### Pressure required for a target lattice thermal conductivity at 300 K in La2SO2 (P-3m1)

Calculations with PBEsol in Quantum ESPRESSO were used to find the pressure at which the lattice thermal conductivity at 300 K of La2SO2 (P-3m1) came to 13.35 W/(m K), to within 0.50 W/(m K). Runs were available for 0, 2, 4, 6 and 8 GPa, and only for these.

A first run was made at 6 GPa. It gave 18.35 W/(m K).
Since the result was too high and a single run gave no direction, a second run followed at 8 GPa. The result was 20.81 W/(m K).
A linear estimate from the last two runs put the target at about 1.9 GPa. The run was made at 2 GPa, the closest setting available, and gave 13.62 W/(m K).
Since this met the target within the tolerance, the search was complete after three runs.